Of 11 crystals of three elements, we looked for one with a band gap of 2.4 eV to within 0.1 eV, calculating the band gap with optB86b-vdW+U in VASP for one candidate at a time. Before these calculations, the crystal structures were relaxed with r2SCAN. Below is the mean atomic mass of each candidate, which was known before the search.

| candidate | mean atomic mass (u) |
|---|---|
| TiWO5 (Pm) | 44.53 |
| TaVO5 (Cmcm) | 44.56 |
| TiMnO3 (R3c) | 30.16 |
| CoPtF6 (R-3) | 46.00 |
| CoPtBr6 (R-3) | 91.68 |
| Mg2ZnO3 (P-6m2) | 27.00 |
| ZnCd5S6 (P3m1) | 68.32 |
| CuSbS2 (Pnma) | 62.36 |
| TiWO4 (I-4m2) | 49.28 |
| TaNbO5 (Cmcm) | 50.55 |
| Zn2SeS (Cm) | 60.45 |

We relied on a trend seen earlier for crystals of three elements, where those with a higher mean atomic mass mostly had a smaller band gap. The first candidate was TiWO5, with a band gap of 1.4 eV. Too low: the next choice was Mg2ZnO3, whose mean atomic mass was lower at 27.00 u. The result was 2.4 eV. This was the crystal the search had been looking for, found after two runs.